The question to be answered is at which biaxial strain in the (10-10) plane the strain normal to the plane of Ba2BiSbO6 (R-3) reaches −1.2 %, within 0.2 %. It is answered by calculations with MACE-MPA-0 in MACE 0.3.16. Only a limited set of settings is available for the calculations, namely -1.6, -0.8, +0.8 and +1.6 %.

First, the calculation is carried out at +1.6 %. The result is −1.9 %. It is known that a crystal that is stretched in a plane usually gets thinner across it. With the current value too low, the setting is therefore moved to −0.8 %, and 0.8 % is obtained. A straight-line estimate from the last two runs gives approximately +0.98 %. The nearest possible setting, +0.8 %, is taken, and a value of −1.3 % results. The result agrees with the target within the tolerance, so the search is stopped after three runs.

A summary of all runs is given in the following table, arranged in the order in which they were made.

| strain (%) | normal strain (%) |
|---|---|
| 1.6 | −1.9 |
| −0.8 | 0.8 |
| 0.8 | −1.3 |